The aim is to find the biaxial strain in the (0001) plane at which the density of HfSiC2 (P6_3mc) reaches 7.419 g/cm³ within 0.010 g/cm³. Each run uses PBEsol in the unnamed code. Only the settings -1.6, -0.8, 0, +0.8 and +1.6 % are available for calculation.

Run 1 is at +1.6 % and gives 7.261 g/cm³. The last result was too low. The relevant physical fact is that stretching a crystal usually lowers its density. Accordingly, +0.8 % was chosen next. This run gave 7.318 g/cm³. A linear estimate gives about -0.62 %. The nearest setting that can be used is -0.8 %. It gives 7.445 g/cm³. The results at -0.8 % and +0.8 % bracket the target. A run at 0 %, between them, gives 7.379 g/cm³. The search ends without a setting that meets the tolerance. The two neighbouring settings -0.8 % and 0 % bracket the target of 7.419 g/cm³. Their results both lie outside the tolerance. The closest result is 7.445 g/cm³, obtained with -0.8 %. Interpolating linearly between them gives about -0.48 %.